The aim is to find, among 10 crystals of space group P3m1, one with a transverse speed of sound of 5.1 km/s to within 0.1 km/s. Candidates are calculated one after another using PET-MAD-S 1.6 in UPET 0.3.1. For all candidates, the mean atomic mass is known already, as listed here.

| candidate | mean atomic mass (u) |
|---|---|
| Sc3AlGa2N6 | 32.1 |
| InCuSe2 | 84.1 |
| Zr2HfCN2 | 66.8 |
| Ga2BP3 | 40.5 |
| CsRbSnF6 | 50.1 |
| Ga3P2N | 47.5 |
| HgZnTe2 | 130.3 |
| Al4PN3 | 22.6 |
| Al3SbAs2 | 58.8 |
| CuSbS2 | 62.4 |

Earlier results for crystals of space group P3m1 show that those with a higher mean atomic mass mostly have a lower transverse speed of sound, and this guides the choice.

First in line is InCuSe2. Its calculated transverse speed of sound is 1.8 km/s. A lower mean atomic mass is needed after this low result, and Al4PN3, at 22.6 u, is calculated next, giving 5.1 km/s. That crystal meets the target of 5.1 km/s, and the search stops here.